Which of 8 crystals of space group R3m that contain selenium has a maximum zone-centre phonon frequency without LO shift of 218.5 cm⁻¹, within 9.0 cm⁻¹? Candidates are calculated one by one with rev-vdW-DF2 in Quantum ESPRESSO. Earlier calculations supply volume per atom for all candidates, listed below.

```
candidate  volume per atom (Å³)
In2TeSe                   32.99
Al2SeS                    23.51
MoSe2                     20.57
Al2TeSe                   28.27
BiSbSe3                   28.07
InSe                      29.89
Ga2TeSe                   27.78
In2SeS                    28.22
```

Earlier results on crystals of space group R3m that contain selenium show a trend: where volume per atom is larger, maximum zone-centre phonon frequency without LO shift is mostly lower. Candidates are chosen with this in mind.

The first crystal calculated is MoSe2, with a maximum zone-centre phonon frequency without LO shift of 341.4 cm⁻¹.

Result too high. Next candidate Al2SeS, volume per atom 23.51 Å³, larger than before. Result 464.7 cm⁻¹.

Against expectation, Al2SeS lands further from the target. So volume per atom is not the only factor. Result too high. Next candidate In2TeSe, volume per atom 32.99 Å³, larger than before. Result 202.4 cm⁻¹.

Result too low. Next candidate InSe, volume per atom 29.89 Å³, smaller than before. Result 217.2 cm⁻¹.

The result is close enough to 218.5 cm⁻¹, so this crystal is the one. Search finished.